Finding the pressure that gives CdSe (zinc blende) a wanted mean nearest-neighbour distance

For CdSe (zinc blende) I look for the pressure that brings the mean nearest-neighbour distance to 2.514 Å within 0.005 Å. The runs are Stillinger-Weber calculations done in LAMMPS. I can only run calculations at the following settings: 0, 2, 4, 6 and 8 GPa.

Beginning with 0 GPa, I get 2.620 Å. Because pressure usually brings the atoms closer together, a value that is too high tells me which side to search. I choose 4 GPa and obtain 2.561 Å. From the last two runs, a straight line points to about 7.2 GPa. At 8 GPa, the nearest available setting, the result is 2.513 Å. With this value inside the tolerance, the search is complete after three runs.

Below, in order of execution, are all the runs covered in this entry.

```
pressure (GPa)  mean nearest-neighbour distance (Å)
0                                             2.620
4                                             2.561
8                                             2.513
```